It was to be determined which of 9 films that contain oxygen has a minimum direct gap of 0.625 eV within 0.070 eV. Candidates were calculated one after the other using SIESTA 5.4.2 at the PBEsol+D3 level. From earlier calculations, the following values of mean nearest-neighbour distance are available for the candidates.

```
candidate      crystal structure    film  mean nearest-neighbour distance (Å)
GeO2(0001)                P3_121   7.5 Å                                1.781
In2Ge2O7(110)               C2/m  16.0 Å                                1.847
Si2N2O(010)               Cmc2_1  11.1 Å                                1.663
K2Zn6O7(100)            P4_2/mnm  10.8 Å                                2.015
LaAuO2(11-20)               R-3m   5.8 Å                                2.073
In2O3(0001)                 R-3c   9.7 Å                                2.097
CdO(11-20)              wurtzite   9.1 Å                                2.153
Zn2CdO3(110)              Cmc2_1  10.1 Å                                1.969
ZnO(110)             zinc blende   9.7 Å                                1.924
```

In earlier results for films that contain oxygen, candidates with a larger mean nearest-neighbour distance mostly showed a smaller minimum direct gap. The search is directed accordingly.

A first calculation for Si2N2O(010) gave 3.222 eV. Since the last result was too high, a candidate with a larger mean nearest-neighbour distance was taken. For CdO(11-20) (2.153 Å), 0.654 eV was obtained. This crystal meets the tolerance and is recorded as the result of the search, which required two runs.